Using r2SCAN in VASP, I searched for the pressure at which RuMoN2 (R-3m) has a change in volume per atom of −2.038 %, within 0.100 %. Runs were only possible at 2, 4, 6 and 8 GPa, so the answer is limited to those points.

A first run at 2 GPa yields −0.587 %. With the first run at the end of the range already too high, the search could only move one way. Running 6 GPa gave −1.705 %.

Drawing a straight line through the last two points puts the target near 7.2 GPa. At 8 GPa, the closest setting available, the result is −2.239 %. In the end no available setting works. The target, −2.038 %, lies between the results of the neighbouring settings 6 GPa and 8 GPa, and both fall outside the tolerance. 8 GPa is closest, at −2.239 %, and a straight-line estimate between the two puts the target near 7.2 GPa.